The aim is to find the strain along [100] under uniaxial stress at which the density of Pt2Ir2Si3Ge (Pm) reaches 12.936 g/cm³, within 0.006 g/cm³. This is determined from PET-OMAD-S calculations in UPET 0.3.1. No runs can be made at settings other than 0, +1, +2 and +3 %.

A first run at 0 % yields 13.067 g/cm³. The last result is too high. Given that stretching a crystal usually lowers its density, the search moves to +2 %. This setting yields 12.978 g/cm³. The last two runs define a straight line that meets the target at about +2.9 %. Running at the nearest available setting, +3 %, gives 12.939 g/cm³. The value falls inside the tolerance, which ends the search.

All runs are summarised below in order of execution.

| strain (%) | density (g/cm³) |
|---|---|
| 0 | 13.067 |
| 2 | 12.978 |
| 3 | 12.939 |